This search runs through 10 crystals of space group I-4, one PBEsol calculation in VASP at a time, until a Young's modulus of 47 GPa, within 3 GPa, turns up.

Earlier calculations already give the volume per atom of each candidate, listed below.

| candidate | volume per atom (Å³) |
|---|---|
| Tl2CdTe4 | 34.97 |
| MgIn2GeN4 | 13.50 |
| ZnAgPS4 | 21.37 |
| SiSnS4 | 24.55 |
| Ca2WMoO8 | 12.82 |
| GaInAg2Te4 | 31.39 |
| ZnCdSi2As4 | 22.56 |
| CaMo2PbO8 | 13.78 |
| AlInCdSe4 | 26.49 |
| AlGaCdSe4 | 25.25 |

Earlier results for crystals of space group I-4 show that those with a larger volume per atom mostly have a lower Young's modulus. This trend guides the choice of candidates.

We begin with Tl2CdTe4, which gives 32 GPa. That is too low, so we pick a crystal with a smaller volume per atom: GaInAg2Te4, with 31.39 Å³. It gives 43 GPa. To raise the value, we try AlInCdSe4, with a volume per atom of 26.49 Å³, which is smaller. It returns 46 GPa. This crystal fits the target, and the search finishes after three runs.